The aim was to identify which of 13 point defects in crystals that contain carbon had a defect formation energy of 6.987 eV within 0.300 eV. Candidates were calculated one after the other with PBEsol in GPAW. Values of the outward shift of the neighbours from earlier calculations were available for all candidates and are given below.

| candidate | crystal structure | defect | mean outward shift of neighbours (Å) |
|---|---|---|---|
| Al2CS | R-3m | S vacancy, cell of 27 atoms | -0.002 |
| Si2GeC | Cm | Ge vacancy (site 2 of 3), cell of 23 atoms | -0.220 |
| Si5SnC6 | Cm | Si vacancy (site 1 of 5), cell of 23 atoms | 0.426 |
| SiGeSn2C4 | P-4m2 | Si-on-Ge antisite, cell of 32 atoms | -0.075 |
| Si4SnC5 | R3m | Si vacancy (site 2 of 4), cell of 39 atoms | 0.248 |
| Si4GeSnC4 | P3m1 | C vacancy (site 3 of 4), cell of 29 atoms | -0.173 |
| Hf2TiC3 | P-3m1 | Ti vacancy, cell of 23 atoms | 0.080 |
| TiTaNbC3 | I4mm | Ti-on-Ta antisite, cell of 30 atoms | -0.014 |
| Si3GeC2 | Pmm2 | Si vacancy (site 2 of 4), cell of 23 atoms | 0.304 |
| GeSnC2 | – | C vacancy (next to 2 Ge and 1 Sn), sheet, cell of 31 atoms | -0.098 |
| BAsC2 | Pmm2 | B vacancy, +1% biaxial strain in the (100) plane, cell of 31 atoms | 0.239 |
| SnC | P6_3mc | C vacancy (site 2 of 2), cell of 31 atoms | -0.053 |
| HfTa4C5 | C2/m | Ta vacancy (site 2 of 2), cell of 29 atoms | 0.066 |

Previous results on point defects in crystals that contain carbon showed the outward shift of the neighbours and the defect formation energy mostly rising together, those with a larger outward shift of the neighbours having a higher defect formation energy. This guided the search.

1. First, -0.498 eV was obtained for the Ti-on-Ta antisite in TiTaNbC3.
2. As the result was too low, the Si vacancy in Si5SnC6 followed, with a larger outward shift of the neighbours of 0.426 Å. It gave 6.825 eV.

The result met the target of 6.987 eV within the tolerance, and this crystal was taken as the one sought.